**How the strain along [100] under uniaxial stress can be chosen to give AlB3N4 (Pm) a set minimum direct gap**

Our aim is to find the strain along [100] under uniaxial stress at which AlB3N4 (Pm) has a minimum direct gap of 0.885 eV, within 0.009 eV. To this end we carry out a series of GFN1-xTB calculations in tblite. Here the choice is limited: a run can be performed at -1, 0, +1 and +2 %, and at no other setting.

We begin at +2 %, where the calculation yields 0.949 eV.

A value that is too high at an end of the range tells us which way to go, since settings exist on one side only. The next step is +1 %, and this run gives 0.904 eV.

That step moved the right way yet fell short, so the next run is at 0 %, further along, and it yields 0.858 eV.

Between the neighbouring settings 0 % and +1 % the result passes through the target of 0.885 eV, but neither of them lands within the tolerance. The best we can offer is +1 %, at 0.904 eV. A straight line through the two results suggests that the target corresponds to roughly +0.6 %.